Among 13 crystals of space group Cmm2 that contain oxygen, a crystal is sought whose volume per atom lies within 0.1 Å³ of 11.2 Å³. The volume per atom is obtained candidate by candidate from SevenNet-0 calculations in SevenNet. Each candidate's mean atomic mass, known beforehand, is given in the following table.

| candidate | mean atomic mass (u) |
|---|---|
| ZrHf2TiO8 | 52.01 |
| HfGeSn2O8 | 51.38 |
| TiGeSn2O8 | 40.49 |
| HfTi2Pb3O9 | 69.32 |
| TaNb2VO8 | 45.47 |
| ZrTi2GeO8 | 32.30 |
| HfTi2NbO8 | 41.26 |
| CuSn2O3 | 58.16 |
| HfTi2VO8 | 37.76 |
| Ti2IrRuO8 | 43.08 |
| Hf2TiSiO8 | 46.74 |
| Ta2NbVO8 | 52.81 |
| ZrGeSn2O8 | 44.11 |

Earlier results for crystals of space group Cmm2 that contain oxygen show that those with a higher mean atomic mass mostly have a larger volume per atom, and this guides the choice of candidates.

The first candidate is TaNb2VO8, whose volume per atom comes out as 12.1 Å³. Since the value exceeds the target, the next candidate was chosen with a lower mean atomic mass. This is TiGeSn2O8, at 40.49 u, and the result was 11.4 Å³. Joining the last two results by a straight line gives a mean atomic mass of about 39.07 u for the target. Among those left, HfTi2VO8 (37.76 u) is nearest, and its result was 11.2 Å³. This identifies the crystal sought, and no further candidates need to be examined.